Search over pressure for Ti3AlN (Pm-3m), target density 4.377 g/cm³ within 0.008 g/cm³, using PBEsol+U in Quantum ESPRESSO. Only 0, 1.5, 3 and 6 GPa are available as settings.

Beginning at 0 GPa: 4.356 g/cm³. Pressure raises the density. With the value too low, this points to 1.5 GPa, which gives 4.396 g/cm³. No match. The target of 4.377 g/cm³ sits between the results for the adjacent settings 0 GPa and 1.5 GPa, both outside tolerance. 1.5 GPa is closest with 4.396 g/cm³. A straight line between the two results meets the target at roughly 0.8 GPa.